Question: at which biaxial strain in the (001) plane does the band gap of ZrTiO4 (Pmma) reach 2.317 eV, within 0.020 eV? Answered with AM05 calculations in SIESTA 5.4.2. The available settings are -4.5, -3, -1.5 and 0 %, and no runs can be made at other values.

The first run, at 0 %, gives 2.048 eV. First run at an extreme setting: the value is too low. All remaining settings lie on one side of it. Next is -3 %, with a result of 2.325 eV. This is within the tolerance, so the search ends.